Calculations with PBEsol in VASP were used to find the pressure that brings the mean nearest-neighbour distance of PdPtSiGe (Pm) to 2.453 Å within 0.001 Å. Calculations are available only at 0, 2.5, 5 and 10 GPa.

The first run, at 0 GPa, gives 2.459 Å. Because pressure usually brings the atoms closer together and the present value is too high, setting 5 GPa was taken next. It gave 2.447 Å. Drawing a straight line through the last two points places the target at about 2.5 GPa. The run at 2.5 GPa, the nearest available setting, gives 2.453 Å. With this result inside the tolerance, the search is complete. It required three runs.